The strain along [001] under uniaxial stress is to be found at which AlP (zinc blende) has a uniaxial stress of 0.9 GPa, within 0.2 GPa. Calculations are done with PBEsol in GPAW. Calculations are possible at -2, -1, +1 and +2 % and at no other setting.

A first run at -2 % gives -1.6 GPa.

The value so far is too low. Since more stretching needs more tensile stress, +1 % was run next. It gave 0.8 GPa. With this, the target of 0.9 GPa is matched within the tolerance. The search ends here.